## Finding the biaxial strain in the (0001) plane that gives PBr3 (P6_3) a target band gap

The target is a band gap of 3.290 eV (within 0.007 eV) for PBr3 (P6_3). Calculations with r2SCAN+D3(BJ) in GPAW 26.7.0 locate the required biaxial strain in the (0001) plane. The accessible settings are limited to -1, -0.5, 0, +0.5 and +1 %.

The first run, at +1 %, gives 3.362 eV. An initial calculation at the limit of the range gave a value above the target. Only settings in one direction are therefore left, and +0.5 % follows with 3.326 eV.

Next comes 0 %, the setting closest to the linear estimate of about 0.00 %. It gives 3.286 eV. Since this matches the target of 3.290 eV within the tolerance, no further runs are needed.